The defect formation energy of chlorine vacancies and the search for a target value

The question was which of 13 chlorine vacancies would reach a defect formation energy of 3.00 eV, to within 0.10 eV. To answer it, the defect formation energy was calculated for one candidate after another with PBEsol, using the unnamed plane-wave code. For each candidate, the maximum shift of a host atom was known from earlier calculations. The values were as follows.

| candidate | crystal structure | defect | max. shift of a host atom (Å) |
|---|---|---|---|
| PbClF | Pmmn | Cl vacancy, −2% biaxial strain in the (100) plane, cell of 23 atoms | 0.05 |
| K2PtCl4 | P4/mmm | Cl vacancy, cell of 27 atoms | 0.15 |
| Rb3Cr2Cl9 | P6_3/mmc | Cl vacancy (5-fold site), cell of 27 atoms | 0.30 |
| Li2BrCl | P3m1 | Cl vacancy, cell of 35 atoms | 0.14 |
| Cd2PCl | R3m | Cl vacancy, cell of 27 atoms | 0.84 |
| ThCs2Cl6 | P-3m1 | Cl vacancy, cell of 26 atoms | 0.26 |
| Cu2WP2Cl2 | – | Cl vacancy, sheet, cell of 27 atoms | 0.71 |
| K3I2Cl | C2/m | Cl vacancy, +2.4% biaxial strain in the (11-20) plane, cell of 23 atoms | 0.13 |
| Cs3Rb3IBr2Cl3 | Cmm2 | Cl vacancy (next to 2 Br, 4 Cl, 4 Cs and 4 Rb), cell of 35 atoms | 0.08 |
| KCl | Immm | Cl vacancy, −1% biaxial strain in the (110) plane, cell of 31 atoms | 0.03 |
| InCl | Cmcm | Cl vacancy, cell of 23 atoms | 0.50 |
| Cs2HgGeCl6 | Amm2 | Cl vacancy (next to 1 Ge and 1 Hg), cell of 29 atoms | 0.31 |
| PbCl2 | Pnma | Cl vacancy (4-fold site), cell of 23 atoms | 0.56 |

Earlier results for chlorine vacancies showed that those with a larger maximum shift of a host atom mostly had a lower defect formation energy, and this was used to guide the choice of candidates.

I started with the Cl vacancy in ThCs2Cl6, which gave 4.35 eV.

Since the result was above the target, I moved to a larger maximum shift of a host atom and took the Cl vacancy in PbCl2 (0.56 Å). This gave 3.13 eV.

Because the result was too high, the search turned to a larger maximum shift of a host atom. The Cl vacancy in Cu2WP2Cl2, with a maximum shift of a host atom of 0.71 Å, gave 3.00 eV.

The result was within the tolerance, so this crystal was the one looked for.